# Matching of a target formation energy within a set of crystals of four elements

Among 11 crystals of four elements, the one with a formation energy of -0.50 eV/atom, within 0.10 eV/atom, is sought. The formation energy is calculated for one candidate at a time with PBEsol in VASP. Earlier calculations provide the volume per atom of every candidate, as summarised in the table below.

| candidate | structure | volume per atom (Å³) |
|---|---|---|
| Zr2VMo2N5 | R3m | 10.4 |
| CaMgTi2O6 | I-42m | 10.6 |
| In8CoCuPd2 | P422 | 19.3 |
| Al4GaAs3P2 | I-4m2 | 21.8 |
| Hf2VMn4W | R-3m | 13.5 |
| GaIn3BiP3 | Pmm2 | 26.5 |
| LaYH2O4 | Pm | 11.9 |
| TaWSiC | C2/m | 12.9 |
| GaInNi4Sn2 | Pmmm | 14.6 |
| V10SiPbB4 | I422 | 11.7 |
| In3Sn4SbSe10 | Pm | 26.4 |

Among crystals of four elements, earlier results indicate that the formation energy is mostly higher where the volume per atom is larger. This trend was used in selecting candidates. The calculation for GaIn3BiP3, chosen as the first candidate, gives -0.11 eV/atom. With the result above the target, In3Sn4SbSe10 is selected next for its smaller volume per atom of 26.4 Å³. This yields -0.39 eV/atom. A crystal with a smaller volume per atom is required because the result lies above the target. Al4GaAs3P2, with a volume per atom of 21.8 Å³, is calculated next and gives -0.45 eV/atom. As this value lies within the tolerance of the target, the search among the crystals was concluded with this candidate.